To find where the mean nearest-neighbour distance of C (diamond) comes to 1.92 Å, within 0.04 Å, we vary the share of C replaced by Si and calculate each setting with revPBE in GPAW 26.7.0. Each candidate setting must come from this list: 0, 25, 50, 87.5 and 100 %.

At 87.5 %, the calculation returns 2.15 Å. This exceeds the target. A second setting, 100 %, tells us more: it gives 2.38 Å. The last step went the wrong way, so we try 25 %, on the other side. It gives 1.70 Å. A linear estimate from the last two results points to about 49 %. We run the closest setting, 50 %, and get 1.91 Å. This one is within the tolerance, and the search finishes.